Calculations with PBEsol in VASP are used to find the biaxial strain in the (001) plane that brings the density of PtSi (Pnma) to 12.89 g/cm³, within 0.02 g/cm³. Calculations can be done at -3.6, -2.4, -1.2 and 0 % and at no other setting.

Starting at 0 %, the result is 12.44 g/cm³. It is known that stretching a crystal usually lowers its density. With the current value too low, the search continues at -2.4 %, which yields 12.74 g/cm³.

By a linear estimate from the last two runs, the target lies at about -3.6 %. The next run is at -3.6 %, the nearest available setting, and gives 12.88 g/cm³. This is within the tolerance, and the search ends.

Every run described above is included in the table below, which keeps the order in which the runs were made.

\begin{tabular}{lr}
\hline
strain (\%) & density (g/cm³) \\
\hline
0 & 12.44 \\
-2.4 & 12.74 \\
-3.6 & 12.88 \\
\hline
\end{tabular}